The minimum direct gap of SiS2 (P3_221) was to be brought to 2.786 eV, within 0.020 eV, by choosing the pressure. Each run used r2SCAN-L in VASP 6.6.1. Runs were possible only at 0, 1.5, 3 and 4.5 GPa.

A first calculation at 4.5 GPa returned 2.535 eV.

An initial value below the target, obtained at the limit of the range, left settings on only one side to try. Next was 1.5 GPa: 2.738 eV.

Since the last step had not gone far enough, the search continued to 0 GPa, which gave 2.819 eV.

No available setting satisfied the tolerance. The two neighbouring runs, 0 GPa and 1.5 GPa, enclosed 2.786 eV between them. The nearer result belonged to 0 GPa (2.819 eV), and linear interpolation indicated about 0.6 GPa.

Below is the full sequence of runs, given in the order they were performed.

| pressure (GPa) | minimum direct gap (eV) |
|---|---|
| 4.5 | 2.535 |
| 1.5 | 2.738 |
| 0 | 2.819 |